The question here is which of 15 crystals that contain tantalum has a band gap of 1.0 eV, within 0.1 eV. The band gap was calculated with PBE in CP2K 2026.2, for one candidate at a time. Below, the candidates are listed together with their formation energy from earlier calculations.

<table>
<tr><th>candidate</th><th>formation energy (eV/atom)</th></tr>
<tr><td>TaNb3N4 (C2)</td><td>−1.22</td></tr>
<tr><td>TaGaO4 (Pmc2_1)</td><td>−2.37</td></tr>
<tr><td>TaAl5 (R-3c)</td><td>−0.19</td></tr>
<tr><td>LaTaO4 (R-3m)</td><td>−3.04</td></tr>
<tr><td>HfTaO4 (Cmmm)</td><td>−3.06</td></tr>
<tr><td>Zr2TiTaSi4 (Pmm2)</td><td>−0.45</td></tr>
<tr><td>Ta2Nb2CN3 (C2/m)</td><td>−1.08</td></tr>
<tr><td>Na3LiTa2Nb2O12 (Cm)</td><td>−2.49</td></tr>
<tr><td>Sc2TaNbO8 (Immm)</td><td>−3.11</td></tr>
<tr><td>Sr2ScTaO6 (C2/m)</td><td>−3.26</td></tr>
<tr><td>Ta2NbSbO10 (Pm)</td><td>−2.29</td></tr>
<tr><td>TaNbGaCo3 (P-6m2)</td><td>−0.23</td></tr>
<tr><td>TaVSi2 (Immm)</td><td>−0.24</td></tr>
<tr><td>TaNbS5 (Amm2)</td><td>−0.65</td></tr>
<tr><td>LiTaS3 (R3c)</td><td>−0.99</td></tr>
</table>

In earlier results for crystals that contain tantalum, the formation energy and the band gap mostly move in opposite directions, so that a higher formation energy goes with a smaller band gap. We use this to pick candidates.

For the first candidate, Na3LiTa2Nb2O12, the calculation yields a band gap of 3.7 eV. This is above the target, so we turned to TaNbGaCo3, whose formation energy of −0.23 eV/atom is higher. Its result is 0.0 eV. From the last two results, a straight line suggests a formation energy of about −0.84 eV/atom. The nearest candidate still available is LiTaS3, with −0.99 eV/atom, and its result is 0.9 eV. With this result, the crystal is identified after three runs.